Among 10 crystals that contain silver, we are looking for one with a band gap of 3.50 eV, within 0.08 eV. We compute the band gap for one crystal after another, using HSE06@PBE in GPAW. The crystal structures were relaxed beforehand with PBE, and these calculations start from those structures.

The mean atomic mass is known for each crystal on the list:

| candidate | mean atomic mass (u) |
|---|---|
| AgNO3 (R-3c) | 34.0 |
| AlGaAg2O4 (P-3m1) | 47.1 |
| Ba2InAgO4 (P4/mmm) | 70.2 |
| Ca2InAgO4 (P4/mmm) | 45.9 |
| AgBiSe2 (R-3m) | 118.7 |
| Na7AgB4O10 (P1) | 21.5 |
| TaNbAg2O6 (P4/m) | 58.6 |
| KAgIBr (R3m) | 88.4 |
| KAgBr2 (P4/mmm) | 76.7 |
| NaAgPdH4 (P4/nmm) | 34.5 |

We can use a trend from earlier results: among crystals that contain silver, when the mean atomic mass goes up, the band gap mostly goes down. So when the band gap should be smaller, we pick a candidate whose mean atomic mass is higher.

1. First up is AgBiSe2, with a band gap of 0.73 eV.
2. As the result falls short of the target, Ca2InAgO4, with a lower mean atomic mass of 45.9 u, is calculated next and gives 2.60 eV.
3. With the value below the target, Na7AgB4O10 is tried next for its lower mean atomic mass of 21.5 u. The result is 4.34 eV.
4. A straight line through the last two results puts the target at a mean atomic mass of about 33.3 u. Of the crystals left, AgNO3 comes closest with 34.0 u, and it gives 3.46 eV.

That settles it: this is the crystal we were looking for, found after four runs.